Using HSE06+D3 in VASP 6.6.1, we look for the pressure that brings the minimum direct gap of CO2 (rutile) to 8.73 eV, allowing a tolerance of 0.02 eV. No settings other than 0, 1, 2 and 3 GPa were considered in the runs.

The first run, at 2 GPa, gives 9.04 eV. Being above the target, this result calls for a second run to fix the direction. At 1 GPa, the value is 8.91 eV. A linear estimate from the last two results places the target near -0.4 GPa. We therefore run at 0 GPa, the closest available setting, and obtain 8.74 eV. This meets the target of 8.73 eV within the tolerance, which concludes the search after three runs.